The formation energy of 12 crystals that contain nickel is to be calculated with PBEsol in the unnamed plane-wave code, one candidate at a time, until one meets −0.9265 eV/atom within 0.0300 eV/atom.

The table below gives the mean nearest-neighbour distance of each candidate, taken from earlier calculations.

```json
[
  {"candidate": "NiAg2Sn (Pmn2_1)", "mean nearest-neighbour distance (Å)": 2.74},
  {"candidate": "Ni2SnBi (P-6m2)", "mean nearest-neighbour distance (Å)": 2.56},
  {"candidate": "SrNiCuAs2 (I-4m2)", "mean nearest-neighbour distance (Å)": 2.56},
  {"candidate": "Hf6CoNi3Si6 (Cm)", "mean nearest-neighbour distance (Å)": 2.43},
  {"candidate": "Al6Ni2CuPt (P3m1)", "mean nearest-neighbour distance (Å)": 2.42},
  {"candidate": "Co4Ni4Si5Ge3 (Pm)", "mean nearest-neighbour distance (Å)": 2.28},
  {"candidate": "FeNi3Ir3Ge (P4mm)", "mean nearest-neighbour distance (Å)": 2.53},
  {"candidate": "CoNiPd4 (P4/nmm)", "mean nearest-neighbour distance (Å)": 2.58},
  {"candidate": "MnCoNiPt (Pmm2)", "mean nearest-neighbour distance (Å)": 2.47},
  {"candidate": "Ni4PdPt2 (R3m)", "mean nearest-neighbour distance (Å)": 2.52},
  {"candidate": "MnNi (P4/mmm)", "mean nearest-neighbour distance (Å)": 2.48},
  {"candidate": "Mn2NiS4 (C2/m)", "mean nearest-neighbour distance (Å)": 2.24}
]
```

Since earlier results for crystals that contain nickel show a larger mean nearest-neighbour distance mostly accompanying a higher formation energy, the search among them relied on this tendency.

The search starts with SrNiCuAs2, for which the formation energy is −0.6096 eV/atom. With the result too high, the search moves to Hf6CoNi3Si6, whose mean nearest-neighbour distance of 2.43 Å is smaller, and obtains −0.9347 eV/atom. Its value matches the target of −0.9265 eV/atom within the tolerance, so this crystal is the one the search was looking for.